The aim is to find the thickness of a film with (100) faces that brings the mean nearest-neighbour distance of GeO2 (rutile) to 1.8537 Å within 0.0020 Å, using LDA calculations performed in GPAW. The available runs are restricted to the settings 4.4, 6.6, 8.8 and 11 Å.

A first calculation at 8.8 Å gives 1.8471 Å.

This is below the target, and a single run does not show in which direction to move. A second run is therefore made at 11 Å. It gives 1.8529 Å. The result agrees with the target of 1.8537 Å within the tolerance, so no further run is needed.